Finding the share of Sn replaced by Ge for a set lattice parameter c in Sn2SeS3 (C2)

This entry finds the share of Sn replaced by Ge at which the lattice parameter c of Sn2SeS3 (C2) reaches 6.24 Å, within 0.02 Å. Calculations with PBEsol in the unnamed code supply each value. Only the settings 0, 25, 50, 75 and 100 % are available for this search.

Starting at 0 %, the calculation gives 6.48 Å. The first result, from a setting at the end of the range, lies above the target. The remaining settings all lie on one side, and the search picks 25 % from them. This run returns 6.34 Å. The last two runs, joined by a straight line, point to about 43 %. The search takes 50 %, the nearest available, and obtains 6.23 Å. The value falls within the tolerance of the target, which ends the search.